The question here: at what share of Ca replaced by Cd does the volume per atom of CaF2 (fluorite) reach 13.42 Å³, within 0.02 Å³? We answer it with r2SCAN calculations in VASP. Only the settings 0, 25, 50, 75 and 100 % can actually be computed here.

A first run at 100 % comes out at 13.15 Å³.

We started at the edge of the range and landed too low. From here the search can only go one way, so we try 75 %. This gives 13.24 Å³.

From a linear estimate, the target should lie near 25 %. The closest setting available is 25 %, giving 13.42 Å³.

This lands close enough to 13.42 Å³, and we stop.